The aim here is to find the pressure that gives B2PN (Pmm2) a lattice parameter b of 6.83 Å, within 0.03 Å. I ran the calculations with GFN1-xTB in tblite. The settings are limited to 0, 0.5, 1 and 1.5 GPa, so any run has to use one of them.

I started at 0 GPa, which gave 6.88 Å. At this point the result was too high. It is known that pressure usually shortens the lattice parameters, and that told me which side to search on. The next setting was 1 GPa, with a result of 6.64 Å.

Since the target falls between the runs at 0 GPa and 1 GPa, I chose 0.5 GPa, between the two. It gave 6.75 Å. This search ended without a match. 0 GPa and 0.5 GPa are next to each other among the available settings, and their results enclose 6.83 Å, yet both fall outside the tolerance. I record 0 GPa as the closest, with 6.88 Å. Interpolating linearly between them puts the target at about 0.19 GPa.